To find the pressure that brings the density of SrCd3F8 (Pm-3m) to 6.11 g/cm³ within 0.02 g/cm³, runs with PBEsol in VASP are made at several settings. Runs could be performed at 0, 2, 4, 6 and 8 GPa and at no other settings.

At 0 GPa, the first run yields 5.79 g/cm³. The value so far was too low. Since pressure raises the density, the next run moved to 2 GPa, which gave 5.90 g/cm³. A straight line through the last two runs reaches the target at about 5.8 GPa. The nearest available setting is 6 GPa, which gives 6.11 g/cm³. Since this is within the tolerance of the target value, the search was complete after three runs.